**Finding the biaxial strain in the (001) plane that gives RuWO4 (P-42_1m) a chosen density**

For RuWO4 (P-42_1m), the density depends on the biaxial strain in the (001) plane. The search seeks a density of 8.85 g/cm³, within 0.01 g/cm³. The calculations use the unnamed code with PBEsol. The possible settings are 0, +1, +2 and +3 %. Values between them were not calculated.

The first run, at +3 %, gives 8.75 g/cm³.
So far the value was too low. The search moved to +2 % because stretching a crystal usually lowers its density. This run gave 8.85 g/cm³.
This is within the tolerance, and the search ended.